This part of the data set records a search for the biaxial strain in the (11-20) plane that brings the density of Al4Ag (P-6m2) to 4.44 g/cm³, to within 0.01 g/cm³, using calculations with PBEsol in VASP 6.6.1. Because runs are possible only at -2, -1, 0, +1 and +2 %, any setting outside this list lies beyond what the data set can address.

The first run, at 0 %, gives 4.39 g/cm³. The result up to here was too low. Given that stretching a crystal usually lowers its density, the appropriate next setting was −2 %, and it gave 4.48 g/cm³. Drawing a straight line through the two most recent results puts the target at about −1.1 %. The closest setting that can be used is −1 %, which gives 4.44 g/cm³. That result lies close enough to the target of 4.44 g/cm³, and no further runs were needed.